### Determination of the biaxial strain in the (001) plane that gives GeS2 (P4_2/nmc) a prescribed density

Calculations with PET-MAD-S 1.6+D3(BJ) in UPET are used to find the biaxial strain in the (001) plane at which the density of GeS2 (P4_2/nmc) comes to 3.386 g/cm³, allowing a deviation of 0.009 g/cm³. The available settings are restricted to -4.5, -3, -1.5 and 0 %, and no intermediate values can be computed.

A first calculation at −3 % yields 3.506 g/cm³. The next run uses 0 % and gives 3.383 g/cm³. This setting was chosen because the value so far was too high, and stretching a crystal usually lowers its density. At 0 % the result, 3.383 g/cm³, is within the required tolerance. The search is complete after two runs. Interpolated between the runs, the exact target of 3.386 g/cm³ lies at approximately −0.07 %.